Selection among films with (110) faces that contain arsenic by band gap

This section searches 11 films with (110) faces that contain arsenic for a band gap of 0.838 eV within 0.050 eV, calculating one candidate after another with PBE in the unnamed code. The table lists the mean nearest-neighbour distance of each candidate as obtained in earlier calculations.

| candidate | crystal structure | film | mean nearest-neighbour distance (Å) |
|---|---|---|---|
| In3SbAs2(110) | – | 13 Å, Sb at the surface | 2.6805 |
| Sc2Ta2GaAs(110) | F222 | 4.5 Å | 2.7182 |
| LaAs(110) | rock salt | 19.7 Å | 3.0372 |
| In2AsP(110) | – | 8 Å, As at the surface | 2.5731 |
| Ga5Sb3As2(110) | – | 11 Å, As at the surface | 2.5894 |
| WAs2(110) | C2/m | 12.4 Å | 2.5527 |
| In3As2N(110) | – | 13 Å, N at the surface | 2.4322 |
| GaAs(110) | zinc blende | 8.1 Å | 2.4677 |
| In3AsP2(110) | P4mm | 11.3 Å | 2.5967 |
| Al2AsP(110) | – | 8 Å, As at the surface | 2.3743 |
| Mg2As2O7(110) | C2/m | 5.2 Å | 1.7614 |

Earlier results for films with (110) faces that contain arsenic show that those with a larger mean nearest-neighbour distance mostly have a smaller band gap. This guides the choice of the next candidate.

Calculation begins with In3AsP2(110), which gives 0.000 eV.

Since the value lies below the target, Al2AsP(110) is chosen for its smaller mean nearest-neighbour distance of 2.3743 Å. It yields 1.216 eV.

From a straight line through the two latest results, the mean nearest-neighbour distance sought is about 2.4434 Å, so In3As2N(110), whose mean nearest-neighbour distance of 2.4322 Å is nearest among those remaining, is calculated next. It gives 0.000 eV.

Outcome after three runs: no match. Expected range of mean nearest-neighbour distance, from the results and the search rule: 2.3743 Å to 2.4322 Å. Untried candidates in this range: none. Closest result: Al2AsP(110), at 1.216 eV.